### Searching films that contain tin for a chosen surface energy

We ask which of 10 films that contain tin has a surface energy of 0.378 J/m², within 0.040 J/m². The surface energy is calculated with PET-MAD-S 1.6 in UPET 0.3.1, one candidate at a time. Earlier calculations provide the mean nearest-neighbour distance for all of the candidates, summarised in the table that follows.

```
candidate,crystal structure,film,mean nearest-neighbour distance (Å)
Si2SnC3(100),Imm2,9.7 Å,1.889
Cu2AgSn(100),Pmmn,8.8 Å,2.621
SnPbTeSe(11-20),R3m,6.6 Å,2.821
AuPtSn8(010),C222,17.6 Å,2.800
Si2GeSnC2(100),I-4m2,5.2 Å,2.004
Sn2Pb3SeS4(11-20),R3m,6.4 Å,2.623
PdSnS(010),Pca2_1,12.2 Å,2.461
CaSn(100),Cmcm,9.6 Å,3.043
SnPb4SeS4(100),I4mm,6.4 Å,2.657
AuSn(10-10),NiAs type,11.3 Å,2.808
```

Earlier results for films that contain tin show that those with a larger mean nearest-neighbour distance mostly have a lower surface energy. This trend guides the choice among the candidates. The search starts with PdSnS(010), whose surface energy is found to be 0.872 J/m². Since the value is too high, we move to a crystal with a larger mean nearest-neighbour distance, namely AuPtSn8(010) at 2.800 Å. Its result is 0.396 J/m². This crystal is therefore the one being looked for, and the search stops.